The aim is to find the share of S replaced by Se at which BaAg2GeS4 (I-42m) has a band gap of 0.310 eV, within 0.030 eV. The runs use revTPSS in VASP 6.6.1. Before the calculations, all structures were relaxed with r2SCAN. Runs can be made at 0, 25, 50 and 75 % only.

The search starts at 25 %. This gives 0.557 eV. This exceeds the target. A second run is needed to find the direction. At 50 %, the value is 0.392 eV. The target is still further on. The next run is made at 75 %. It gives 0.246 eV. Neither 50 % nor 75 % gives a result within the tolerance, although the target of 0.310 eV lies between them. They are neighbouring settings. The closer value, 0.246 eV, belongs to 75 %. A straight line between the two results reaches the target at about 64 %.